## Among sheets that contain mercury: which crystal has the ionisation energy we need

Which of 11 sheets that contain mercury has an ionisation energy of 5.835 eV, within 0.090 eV? We calculate the ionisation energy with PBEsol in GPAW, one candidate at a time. Earlier calculations give the band gap of each candidate. Here they are.

| candidate | band gap (eV) |
|---|---|
| HgPSe2S | 1.458 |
| HgGeCl6 | 2.481 |
| HgBr2 | 2.201 |
| HgSbSe2S | 0.783 |
| ZnHgCl4 | 2.699 |
| HgBiSe2S | 0.690 |
| NbHgSeS2 | 1.347 |
| HgGeBr6 | 1.461 |
| HgBiSeS2 | 0.730 |
| CaHgCl4 | 2.759 |
| HgPSeS2 | 1.675 |

To choose, we use what earlier results show for sheets that contain mercury. Those with a larger band gap mostly have a higher ionisation energy as well. We begin with CaHgCl4 and get 7.660 eV. That is too high. So next we pick a crystal with a smaller band gap: NbHgSeS2, at 1.347 eV. It gives 5.989 eV. This is too high, so we go to a crystal with a smaller band gap. That is HgSbSe2S, with 0.783 eV. Its result is 5.816 eV. So the search ends here, after three runs. This is the crystal we wanted.